### NbCu2 (P6_422): lattice parameter a controlled by pressure

Question: at which pressure does the lattice parameter a of NbCu2 (P6_422) reach 4.584 Å, within 0.003 Å? Calculations with PBE in VASP answer it. The accessible settings are limited to 0, 1.5, 3 and 4.5 GPa.

First run: 0 GPa, giving 4.618 Å.

1.5 GPa is chosen next, because the value is too high and pressure usually shortens the lattice parameters. It gives 4.605 Å.

A linear estimate from the last two runs gives about 3.9 GPa. The next run uses the nearest setting, 4.5 GPa, and gives 4.579 Å.

The runs at 1.5 GPa and 4.5 GPa bracket the target. A run at 3 GPa, between them, gives 4.592 Å.

No setting meets the target. 3 GPa and 4.5 GPa are neighbours whose results bracket 4.584 Å, but neither lies within the tolerance. The closer is 4.5 GPa, with 4.579 Å. A straight line between the two reaches 4.584 Å at about 3.9 GPa.

Every run made so far is collected below, earliest first.

| pressure (GPa) | a (Å) |
|---|---|
| 0 | 4.618 |
| 1.5 | 4.605 |
| 4.5 | 4.579 |
| 3 | 4.592 |